Picking out one of the crystals of four elements by its mean nearest-neighbour distance

Which of 9 crystals of four elements has a mean nearest-neighbour distance of 2.238 Å, within 0.020 Å? To find out, we calculate the mean nearest-neighbour distance with SevenNet-0 in SevenNet 0.13.0, one candidate at a time.

For each candidate we already know the mean atomic mass, as the following table shows.

```
candidate	mean atomic mass (u)
ZrSnPb2O6 (I4/m)	72
Li2Ga2SO3 (Pc)	29
Sc6InBiN8 (C2/m)	44
Ba2ScTaO6 (Fm-3m)	60
BaTiTe2H2 (Pmm2)	74
ScInCu2O4 (P312)	44
Al3Ga3Sb2As4 (Cm)	69
ScGaB2N4 (P-42m)	24
Mn2Al2SiGe (P4mm)	44
```

A useful guide here comes from earlier results for crystals of four elements. In these, a higher mean atomic mass is mostly found together with a larger mean nearest-neighbour distance, and we chose candidates accordingly.

Our first choice is BaTiTe2H2, with a calculated mean nearest-neighbour distance of 2.286 Å.

That is too high. The next candidate should have a lower mean atomic mass, so we choose Al3Ga3Sb2As4, with 69 u, and obtain 2.513 Å.

The result for Al3Ga3Sb2As4 does not fit the rule of thumb, since it lies further from the target than before. More than the mean atomic mass must play a part, so we keep searching. We need to bring the value down, so the next crystal should have a lower mean atomic mass. We pick Sc6InBiN8 (44 u) and get 2.237 Å.

So this is the crystal that was sought, and the search ends at this point.